This section seeks, among 13 crystals of space group C2, a crystal whose volume per atom equals 14.561 Å³ to within 0.600 Å³, with each candidate calculated in turn using PBE as implemented in VASP 6.6.1.

The mean atomic mass of each candidate is already known and is listed in the table below.

```
candidate     mean atomic mass (u)
LiScBi2O7                    52.90
Cs2BiPO4                     71.22
Zr3Hf5Si8                    86.93
Nb8AsP7                      64.69
Li4IrRuO6                    34.75
Zr3Si2GeN8                   36.75
In2CuAgSe2S2                 77.89
SmMn4Sn6                     98.40
Al3InAg4Te8                 103.00
ZnHg2S3                      93.79
LiScAs2O7                    28.52
YAlSi2O7                     25.82
Au10SnBi                    191.45
```

Previous results for crystals of space group C2 suggest a common trend: where the mean atomic mass is higher, the volume per atom is mostly larger as well, and the search draws on this. The search opens with Zr3Si2GeN8, for which the volume per atom comes to 12.413 Å³. This falls short of the target, and the search therefore turns to a crystal with a higher mean atomic mass, namely LiScBi2O7 (52.90 u). Its result is 13.957 Å³. A linear estimate based on the last two results suggests a mean atomic mass of about 59.22 u. Of the remaining crystals, Nb8AsP7 (64.69 u) lies nearest to this, and its result is 16.179 Å³. Across the three runs carried out, no crystal met the requirement. The guiding rule and the values already obtained indicate that the desired mean atomic mass should lie between 52.90 u and 64.69 u, and because none of the untried candidates falls inside these bounds, the search was brought to an end. The nearest value was found for LiScBi2O7, namely 13.957 Å³.